Using PBEsol in the unnamed plane-wave code, calculate the density of 10 crystals of space group I-4 that contain oxygen one by one until one comes to 8.41 g/cm³ within 0.10 g/cm³. Each candidate's mean atomic mass, known beforehand, is listed below.

```
candidate	mean atomic mass (u)
Zr2SiGeO8	34
AgAuRe2O8	67
MnAlCdAgO4	46
LaYV2O8	38
SrCaTiPtO6	47
Hf2NbGaO8	54
Sc2TaBiO8	51
HfTiGe2O8	42
BaCaWPbO6	66
Lu2VBiO8	61
```

Earlier results for crystals of space group I-4 that contain oxygen show that those with a higher mean atomic mass mostly have a higher density. Used this to choose the next candidate. For Lu2VBiO8, taken first, the calculated density is 8.53 g/cm³. That is above the target. Moved to a lower mean atomic mass with Hf2NbGaO8, at 54 u. Result: 8.44 g/cm³. This crystal meets the target of 8.41 g/cm³. Search ended after two runs.